The task is to find, among 12 crystals of three elements, one with a maximum zone-centre phonon frequency without LO shift within 8.0 cm⁻¹ of 152.2 cm⁻¹. Each candidate requires a separate PET-OMat-S calculation in UPET.

For each candidate, the mean nearest-neighbour distance is available from earlier calculations. The values are these:

```
candidate          mean nearest-neighbour distance (Å)
Co8NiRu (P3m1)                                   2.466
MgMn2Se3 (Cmcm)                                  2.730
AlCuSe2 (I-42d)                                  2.430
La4Se3S (Pm-3m)                                  3.026
MnCoNi2 (Pmmm)                                   2.469
Al6CoNi3 (P3m1)                                  2.432
Y2Sc2Si3 (P-6m2)                                 2.650
Au2GeSe3 (Imm2)                                  2.506
ZrWSi4 (Amm2)                                    2.570
Na2IBr (P4/mmm)                                  3.150
Lu2AgGe2 (P4/mbm)                                2.718
Y3In4N7 (C2/m)                                   2.370
```

Earlier results for crystals of three elements show that those with a larger mean nearest-neighbour distance mostly have a lower maximum zone-centre phonon frequency without LO shift. This guides the choice of the next candidate.

Starting with ZrWSi4, the calculated maximum zone-centre phonon frequency without LO shift is 404.6 cm⁻¹.

The result exceeds the target. The next candidate has a larger mean nearest-neighbour distance: Na2IBr (3.150 Å), giving 152.1 cm⁻¹.

This is the crystal sought. The search is complete after two runs.